This search runs through 11 crystals that contain indium one by one. It stops at a band gap of 5.3 eV, within 0.2 eV. All calculations use HSEsol in VASP. The geometries are r2SCAN-relaxed. For every candidate, the mean atomic mass is already known:

| candidate | mean atomic mass (u) |
|---|---|
| Ba2VInO6 (Fm-3m) | 53.6 |
| VIn2PO8 (Amm2) | 36.6 |
| AlGaInBiSb4 (Aem2) | 113.4 |
| InCdSbS (R3m) | 95.3 |
| YInO3 (Pm) | 50.3 |
| Mg3Sc2Al3InO12 (Cm) | 26.2 |
| InBSb2 (P-4m2) | 92.3 |
| AlIn3N4 (P-43m) | 53.4 |
| AgInTe2 (P4/mmm) | 119.5 |
| AlGa2InP4 (Amm2) | 50.6 |
| Y3InP3N (P4/mmm) | 61.1 |

For crystals that contain indium, mean atomic mass and band gap tend to move in opposite directions. Earlier results show a higher mean atomic mass mostly paired with a smaller band gap. This steers the choice.

The search starts with VIn2PO8. The result is 4.5 eV.

The result falls short of the target. So the search moves to a lower mean atomic mass, picking Mg3Sc2Al3InO12 (26.2 u). The result is 5.3 eV.

This is the crystal that was looked for. The search took two runs.